I wanted to know at which share of Y replaced by Sc the bulk modulus of YAg (CsCl type) would come to 79 GPa, within 1 GPa. This was worked out with PBEsol calculations in VASP. Runs were possible only at the settings 0, 25, 50, 75 and 100 %, so the calculations were limited to these values.

The first setting tried was 0 %, and the result was 76 GPa. The value from the first run was too low, and that run had been made at one end of the range of settings. This left only settings on one side, and of these 25 % was run next, giving 79 GPa. Since this lay within the tolerance, no further runs were needed, and two runs had been made in total.